Which of the crystals that contain phosphorus has the required maximum zone-centre phonon frequency without LO shift

Which of 11 crystals that contain phosphorus has a maximum zone-centre phonon frequency without LO shift of 1033 cm⁻¹, within 30 cm⁻¹? To answer this, we calculate the maximum zone-centre phonon frequency without LO shift of one candidate after another with SevenNet-l3i5+D3(BJ) in SevenNet. Earlier work has established the mean nearest-neighbour distance of all candidates. The values are as follows.

```
candidate,structure,mean nearest-neighbour distance (Å)
Al4SbAs2P,Amm2,2.441
Mg2PI,R3m,2.519
GaInSbP,Pmm2,2.517
KPTeH2O3,Cm,1.563
In2PN,Pmc2_1,2.270
Al5AsP4,R3m,2.363
Zn2PCl,P3m1,2.345
GaIn4P5,I-4,2.460
Bi2PICl2,Pmn2_1,2.761
Al2SbPO8,P222,1.725
Al2AsP,R3m,2.380
```

Among crystals that contain phosphorus, a larger mean nearest-neighbour distance has mostly gone together with a lower maximum zone-centre phonon frequency without LO shift in earlier results. We use this tendency to choose among the candidates.

The first calculation, for Mg2PI, yields a maximum zone-centre phonon frequency without LO shift of 438 cm⁻¹.

Since the value is too low, the next candidate should have a smaller mean nearest-neighbour distance. We choose Zn2PCl (2.345 Å), which gives 351 cm⁻¹.

The result for Zn2PCl does not follow the expected tendency, moving away from the target. We conclude that the mean nearest-neighbour distance is not all that counts and carry on. As the result is too low, we proceed to Al2SbPO8, whose mean nearest-neighbour distance of 1.725 Å is smaller. The calculation gives 1041 cm⁻¹.

For Al2SbPO8 we obtain 1041 cm⁻¹, which satisfies the condition. This concludes the search after three runs.